## Search over biaxial strain in the (100) plane for a wanted mean nearest-neighbour distance of Ti2VC3 (Immm)

What biaxial strain in the (100) plane brings the mean nearest-neighbour distance of Ti2VC3 (Immm) to 2.1048 Å, within 0.0007 Å? This was settled by calculations with PET-OMAD-S, using UPET. No runs can be made at settings other than -1, -0.5, 0, +0.5 and +1 %.

A value of 2.1017 Å was obtained from the first run, at 0 %. So far the value is too low. The next setting, +0.5 %, was picked on the side indicated by the fact that stretching a crystal usually moves its atoms apart, and it gave 2.1031 Å.

The last two runs, joined by a straight line, reach the target at about +1.11 %. The run at +1 %, the nearest available setting, gave 2.1049 Å. With this result the target of 2.1048 Å is reached within the tolerance, and the search was ended after three runs.

The table below gives every run mentioned above, in the sequence in which it was carried out.

```
strain (%)  mean nearest-neighbour distance (Å)
0                                        2.1017
0.5                                      2.1031
1                                        2.1049
```